To identify a crystal with a band gap of 7.496 eV (tolerance 0.300 eV) among 11 crystals of space group P4/nmm that contain fluorine, candidates were calculated sequentially with PBE0 in VASP. The input structures were relaxed with PBEsol prior to this work.

The mean atomic mass of each candidate is already known and is listed below.

| candidate | mean atomic mass (u) |
|---|---|
| BaLiTeF | 72.72 |
| BaClF | 63.93 |
| SrCaF4 | 33.95 |
| BaIF | 94.41 |
| SrMgF4 | 31.32 |
| BaCuSeF | 74.71 |
| CsRbNaScF6 | 40.03 |
| BaCuTeF | 86.87 |
| BaAgTeF | 97.95 |
| PbClF | 87.22 |
| BaSrF4 | 50.16 |

Among crystals of space group P4/nmm that contain fluorine, a higher mean atomic mass has mostly been found together with a smaller band gap in earlier results. This trend is used to select candidates. For BaSrF4, the first candidate, the calculated band gap is 9.550 eV. Too high. Moving to a higher mean atomic mass, the next run is BaClF (mean atomic mass 63.93 u), with a result of 7.551 eV. With this result the target of 7.496 eV is met. This is the crystal sought.